Target: mean nearest-neighbour distance of Sr2CdFeO4 (I4/mmm) equal to 2.096 Å, within 0.001 Å. The biaxial strain in the (100) plane needed is found from PBEsol calculations in SIESTA 5.4.2. The available settings are limited to -2.4, -1.6, -0.8 and 0 %.

The first run is made at 0 %. Result: 2.118 Å. Because stretching a crystal usually moves its atoms apart, and the value obtained so far is too high, the search was moved to −1.6 %. This run gave 2.103 Å.

A straight line through the last two runs reaches the target at about −2.35 %. The nearest available setting, −2.4 %, gives 2.096 Å. The result lies within the tolerance of the target, so the search was ended after three runs.